### Setting the strain normal to the plane of Mn2Al2GaGe (P4mm) by variation of biaxial strain in the (001) plane

At which biaxial strain in the (001) plane does the strain normal to the plane of Mn2Al2GaGe (P4mm) reach 0.9 %, within 0.1 %? This is determined by calculations with MACE-MPA-0 in MACE 0.3.16. Only the settings -1.6, -0.8, +0.8 and +1.6 % are available for calculation.

The first run is made at +1.6 %. Result: -1.0 %. Because a crystal that is stretched in a plane usually gets thinner across it, and the value obtained so far is too low, the search was moved to -0.8 %. This run gave 0.5 %. The linear estimate is about -1.44 %. Nearest setting: -1.6 %. Result: 0.9 %. This falls within the tolerance, so no further settings were tried.